Selecting from sulfur-doped crystals that contain nitrogen by their changes in volume per atom

The aim of this search is to find which of 12 sulfur-doped crystals that contain nitrogen has a change in volume per atom of -2.1 %, within 0.1 %. The change in volume per atom is calculated with SevenNet-l3i5+D3(BJ) in SevenNet for one candidate at a time.

The distance to the site's neighbours of each candidate, known from earlier calculations, is listed in the table below.

| candidate | crystal structure | defect | mean distance to neighbours (Å) |
|---|---|---|---|
| Sc3Al2N5 | R-3m | S-doped, cell of 40 atoms | 2.323 |
| Si5GeN8 | Pm | S-doped, cell of 42 atoms | 2.120 |
| InAlN2 | P3m1 | S-doped, cell of 48 atoms | 2.400 |
| Al2GaInN4 | Cm | S-doped, cell of 32 atoms | 2.258 |
| BaSi6N8 | Imm2 | S-doped, cell of 30 atoms | 2.115 |
| MgScGaSnN4 | Pm | S-doped, cell of 32 atoms | 2.420 |
| H6C6Br3N | P2_1/m | S-doped, cell of 32 atoms | 1.702 |
| Ga5InN6 | R3 | S-doped, cell of 24 atoms | 2.306 |
| Si2N2O | Cmc2_1 | S-doped, cell of 30 atoms | 2.148 |
| YInN2 | R-3m | S-doped, cell of 28 atoms | 2.571 |
| Si3N4 | P31c | S-doped, cell of 28 atoms | 2.156 |
| LaBN2 | P-1 | S-doped, cell of 24 atoms | 1.847 |

Among sulfur-doped crystals that contain nitrogen, earlier results show that those with a larger distance to the site's neighbours mostly also have a larger change in volume per atom. This trend guided the choice of candidates.

1. The search begins with S-doped YInN2, for which the calculation gives 3.6 %.
2. As this is above the target, the next candidate is S-doped LaBN2, whose distance to the site's neighbours of 1.847 Å is smaller. Its calculation yields 3.2 %.
3. This is too high, so a crystal with a smaller distance to the site's neighbours is tried next: S-doped H6C6Br3N, whose distance to the site's neighbours is 1.702 Å. It gives -2.1 %.

The result agrees with the target of -2.1 % within the tolerance, and the search among the crystals ends here.